Search over share of Ag replaced by Cu for a chosen formation energy of Ag4SO (P-43m)

For Ag4SO (P-43m), the share of Ag replaced by Cu is varied until the formation energy reaches −0.20 eV/atom within 0.01 eV/atom. Each run is an r2SCAN calculation in the unnamed code. The data set covers 0, 25, 50, 75 and 100 % and no intermediate settings.

The first run, at 0 %, gives −0.13 eV/atom.

With the first run at an extreme setting and a result above the target, there is no room to go further out. The search continues with 25 % and obtains −0.20 eV/atom.

That result is close enough to −0.20 eV/atom, and the search stops after two runs.